Here we search for the biaxial strain in the (0001) plane that gives Zr4N3 (R3m) a strain normal to the plane of −1.15 %, with a tolerance of 0.10 %, by running MACE-MPA-0 calculations in MACE. Runs are available at -1.6, -0.8, +0.8 and +1.6 % and at no other settings.

To begin, we try −0.8 %. The result is 0.60 %. It helps to recall that a crystal that is stretched in a plane usually gets thinner across it. With the value too high, this points us toward +0.8 %, which gives −0.57 %. From a linear estimate through the last two runs we get about +1.59 %, so we run at the nearest available setting, +1.6 %. It gives −1.14 %. That is within the tolerance, and no further runs are needed.